Tuning the maximum zone-centre phonon frequency without LO shift of Sc3SnB (Pm-3m) by strain along [111] under uniaxial stress

We looked for the strain along [111] under uniaxial stress at which Sc3SnB (Pm-3m) has a maximum zone-centre phonon frequency without LO shift of 473.2 cm⁻¹, to within 0.8 cm⁻¹, using PBE in VASP 6.6.1. Runs were only possible at -2, -1, 0, +1 and +2 %.

Starting at 0 %, we obtained 471.5 cm⁻¹. Because the value was too low and one run gave no direction, we made a second run at +2 %. It came out at 465.6 cm⁻¹. The last two runs, joined by a straight line, pointed to about −0.6 %. The next run was at −1 %, the nearest available setting, and gave 475.3 cm⁻¹. The search ended without a match. The target of 473.2 cm⁻¹ lay between the results for −1 % and 0 %, which are adjacent settings, yet both missed the tolerance. 0 % came closest at 471.5 cm⁻¹. Linear interpolation put the target at about −0.4 %.

For reference, all runs are given below in the order in which they were performed.

```
strain (%)  max. phonon at Γ, no LO shift (cm⁻¹)
0                                          471.5
2                                          465.6
−1                                         475.3
```